# Determination of the biaxial strain in the (010) plane at which Fe2WMoO8 (P2) attains a prescribed in-plane stress

The following question is considered: at which biaxial strain in the (010) plane is an in-plane stress of -4.0 GPa obtained for Fe2WMoO8 (P2), within 0.4 GPa? It is answered by calculations with PBE in VASP. The settings open to calculation are restricted to -1.6, -0.8, +0.8 and +1.6 %.

At +0.8 %, the first run yields 1.8 GPa.

The value obtained so far is too high. Since more stretching needs more tensile stress, the next run is made at -1.6 %, which gives -3.9 GPa.

This value lies within the tolerance of the target, so the search is concluded after two runs.